### Adjusting biaxial strain in the (0001) plane in WMoTeSe3 (P3m1) until the band gap matches the target

I want to find the biaxial strain in the (0001) plane at which the band gap of WMoTeSe3 (P3m1) reaches 0.734 eV, within 0.010 eV, using rev-vdW-DF2 calculations in Quantum ESPRESSO. The settings open to me are -0.8, 0, +0.8 and +1.6 %, and nothing else.

Run 1 at +1.6 %: 0.423 eV. My starting point was already at the end of the range, and the result there was too low. That leaves only one direction to go, so the next run was +0.8 %, which gave 0.558 eV.

The linear estimate from the last two runs is about -0.24 %. I used 0 %, the closest setting, and got 0.702 eV. The last step went the right way but not far enough, so I went further, to -0.8 %. It gives 0.737 eV. Good enough: the result is within tolerance, and I made four runs in total.

Here are all the runs described above, in the order I made them.

```json
[
  {"strain (%)": 1.6, "band gap (eV)": 0.423},
  {"strain (%)": 0.8, "band gap (eV)": 0.558},
  {"strain (%)": 0, "band gap (eV)": 0.702},
  {"strain (%)": -0.8, "band gap (eV)": 0.737}
]
```